Calculations with GLLB-SC in GPAW were used to find the biaxial strain in the (100) plane that brings the band gap of GaAlN2 (Cm) to 4.630 eV within 0.001 eV. Structural relaxation was carried out beforehand with PBE. Within this data set, the setting takes the values -3.6, -2.4, -1.2 and 0 % only.

The initial calculation at 0 % yields 4.381 eV.
An end setting was used first and its value is too low. Only one side is left to search, and -1.2 % comes next, with 4.574 eV.
The previous change moved the value toward the target without reaching it. Continuing in the same direction, the run at -2.4 % gives 4.629 eV.
With this result inside the tolerance, the search is complete. It required three runs.